We seek, among 8 crystals of space group P-43m, one with an elastic constant C44 of 113.47 GPa (tolerance 4.00 GPa). Candidates are calculated one by one with PBEsol in Quantum ESPRESSO 7.5. Earlier calculations give the mean nearest-neighbour distance of each candidate, listed below.

| candidate | mean nearest-neighbour distance (Å) |
|---|---|
| B4SbP3 | 2.0149 |
| Na3LiI4 | 2.8747 |
| Al4PN3 | 1.9916 |
| CaZn3O4 | 2.0116 |
| NbCu3S4 | 2.3154 |
| Na3LiCl4 | 2.4972 |
| Al4Sb3P | 2.5137 |
| Na3LiBr4 | 2.6504 |

In earlier results for crystals of space group P-43m, the mean nearest-neighbour distance and elastic constant C44 mostly move in opposite directions, a larger mean nearest-neighbour distance going with a lower elastic constant C44. This shapes the choice.

We begin with Na3LiI4, which gives 2.74 GPa.

Since the value falls short of the target, we choose a smaller mean nearest-neighbour distance: NbCu3S4 (2.3154 Å), which gives 20.48 GPa.

The value is too low. Moving to a smaller mean nearest-neighbour distance, CaZn3O4 (2.0116 Å) gives 40.63 GPa.

Below target, so the next candidate has a smaller mean nearest-neighbour distance. This is Al4PN3, at 1.9916 Å, giving 113.33 GPa.

We have found the crystal matching 113.47 GPa, after four runs.